The goal is a mean nearest-neighbour distance of 1.980 Å for NaCoO2 (R-3m), within 0.002 Å. We change the biaxial strain in the (0001) plane and calculate the mean nearest-neighbour distance with LDA, using CP2K 2026.2. The available settings are -2, -1, 0, +1 and +2 %. No other values can be used.

Run 1 is at 0 %. We get 1.997 Å.

So far the result is too high. We use a known fact here: stretching a crystal usually moves its atoms apart. This points to −2 %, which gives 1.981 Å.

This is close enough to 1.980 Å. We stop after two runs.